This search covers 11 crystals of space group Pmm2. The target is a Debye temperature of 251.53 K, within 10.00 K, and each candidate gets its own PET-OMat-S run in UPET 0.3.1.

Earlier calculations give the mean nearest-neighbour distance of each candidate. They are listed below.

```
candidate,mean nearest-neighbour distance (Å)
CoIrSiGe,2.403
MnIrB4,1.893
CoRhRu2,2.601
TiTaV2Si4,2.568
DyZrHf2,3.196
TaNb3As2N2,2.407
TiMoSi2,2.616
MnFe2Ni4Pt,2.518
AlCu6Bi,2.562
FeCoNiCu,2.477
Hf3V5N8,2.102
```

Among crystals of space group Pmm2, mean nearest-neighbour distance and Debye temperature mostly move in opposite directions: a larger mean nearest-neighbour distance tends to mean a lower Debye temperature. This guides our choice. First candidate: TiTaV2Si4, with 361.80 K. Too high. Next is TiMoSi2, whose mean nearest-neighbour distance is larger, at 2.616 Å. The result is 509.62 K. Against the rule of thumb, TiMoSi2 moves away from the target. The mean nearest-neighbour distance is not all that matters. Since the result is too high, the next candidate has a larger mean nearest-neighbour distance: DyZrHf2, at 3.196 Å, giving 255.90 K. The result meets the target of 251.53 K, so this is our crystal.